At which biaxial strain in the (001) plane does the band gap of Al2SbAs (P-4m2) come to 0.792 eV, within 0.002 eV? Calculations with revPBE in Elk answer this. Structural relaxation was done separately, with PBEsol, prior to these calculations. Only the settings -2, -1, 0, +1 and +2 % can be run.

Starting at +2 %, the calculation gives 0.720 eV. The first run used an end setting of the range and the result was too low. Only settings on one side remain. The next run uses +1 %, which gives 0.792 eV. The result meets the target of 0.792 eV within tolerance. The search ends after two runs.